**Search for the biaxial strain in the (100) plane that gives ZnSnP2 (I-42d) a target band gap**

The question is at which biaxial strain in the (100) plane the band gap of ZnSnP2 (I-42d) reaches 0.71 eV, within 0.01 eV. Calculations with PBEsol in GPAW 26.7.0 answer it. No runs can be made at settings other than 0, +0.8, +1.6 and +2.4 %.

The search starts at 0 %. The result is 0.81 eV. Step one took the extreme setting. The value came out too high. This leaves settings on a single side. +1.6 % is chosen next. The result is 0.62 eV.

A straight line through the last two runs reaches the target at about +0.84 %. The nearest available setting is +0.8 %. It gives 0.71 eV. The tolerance is met. The search concludes with three runs in total.